We seek the biaxial strain in the (111) plane at which the strain normal to the plane of ZnSe (zinc blende) comes to 1.4 %, within 0.1 %. Each run is a calculation with PBEsol in VASP 6.6.1. The available runs are limited to -2, -1, +1 and +2 %.

A first calculation at +2 % gives -1.3 %. The value so far is too low. It is known that a crystal that is stretched in a plane usually gets thinner across it. The next setting is therefore +1 %, on the side this points to. It gives -0.6 %. The last two runs define a straight line. It meets the target at roughly -1.9 %, so the next run is at -2 %. The value is 1.4 %. With this result the target is met within the tolerance. In total the search took three runs.